Goal: find which of 13 films with (010) faces comes to an electron affinity of 3.87 eV, within 0.10 eV. I ran PBEsol in GPAW, one candidate after another. The table below gives the band gap of each candidate, taken from earlier calculations.

| candidate | crystal structure | film | band gap (eV) |
|---|---|---|---|
| Ag2Se(010) | Cmcm | 11.6 Å | 0.7 |
| YTaO4(010) | P2/c | 10.8 Å | 4.1 |
| In2IBr(010) | Amm2 | 11.6 Å | 1.2 |
| Rb2CaHfSe4(010) | C2/m | 4.0 Å | 2.5 |
| Al3InN4(010) | Cm | 8.0 Å | 1.6 |
| AlGa2Sb3(010) | Imm2 | 19.5 Å | 0.5 |
| NaAgH2F4(010) | C2/m | 3.5 Å | 3.2 |
| SiGeN2O(010) | Cm | 4.5 Å | 0.8 |
| Si5Ge(010) | Imm2 | 5.8 Å, H-capped | 1.4 |
| MgCd2HgSe4(010) | Cm | 8.6 Å | 1.4 |
| Si3GeF(010) | – | 13 Å, H-capped, F at the surface | 0.4 |
| NaLiS2(010) | C2/m | 9.2 Å | 1.3 |
| SiGe(010) | Cm | 7.9 Å, H-capped | 1.1 |

For films with (010) faces, earlier results point to a pattern: a larger band gap usually comes with a smaller electron affinity. That is what I went by here.

First candidate: SiGeN2O(010), with 5.38 eV. Since the result is above the target, I picked Rb2CaHfSe4(010), with a larger band gap of 2.5 eV. Its result is 2.58 eV. By a straight line through the two latest results, the target lies near a band gap of 1.7 eV. So next is Al3InN4(010), at 1.6 eV: 3.86 eV. This crystal is the match, and the search is finished after three runs.